# Pressure and the volume per atom of WMoO6 (P4/mmm)

This section asks one question. What pressure gives WMoO6 (P4/mmm) a volume per atom of 13.244 Å³, within 0.040 Å³? Runs with PBE in SIESTA 5.4.2 settle it. We can compute results at 0, 5, 10 and 15 GPa, and at no other setting.

The first run, at 0 GPa, gives 14.067 Å³. The value so far is too high. It is known that pressure lowers the volume per atom. The next run therefore used 10 GPa and gave 13.505 Å³.

Drawing a straight line through the last two results gives about 14.6 GPa. The run at 15 GPa, the nearest setting, yields 13.267 Å³. The value falls within the tolerance. The search took three runs in all.